To identify a crystal with a shear modulus of 8.24 GPa (tolerance 1.00 GPa) among 8 crystals of two elements, PET-OMat-S+D3(BJ) calculations were run in UPET for one candidate at a time. The volume per atom of each candidate, known from earlier calculations, is listed below.

\begin{tabular}{lrr}
\hline
candidate & structure & volume per atom (Å³) \\
\hline
MgO & wurtzite & 11.866 \\
InS & C2/m & 22.444 \\
MgO & rock salt & 9.336 \\
MgCl2 & P-4m2 & 25.982 \\
La2Se3 & R-3m & 31.782 \\
ZnSe & wurtzite & 22.684 \\
PF5 & I4/m & 12.430 \\
InTe & P6\_3/mmc & 35.430 \\
\hline
\end{tabular}

Earlier results for crystals of two elements showed that those with a larger volume per atom mostly had a lower shear modulus. This guided the choice of candidates. The initial candidate, PF5, gave a shear modulus of 13.58 GPa. The result was too high, so a crystal with a larger volume per atom was chosen next: InS, with a volume per atom of 22.444 Å³. It gave 16.35 GPa. The result of InS did not follow the expected trend and moved away from the target. This indicated that the volume per atom did not account for everything, and the search proceeded. As the last result was too high, the search moved to a larger volume per atom and took MgCl2 (25.982 Å³), giving 8.56 GPa. The target was reached with MgCl2, which gave 8.56 GPa after three runs in total.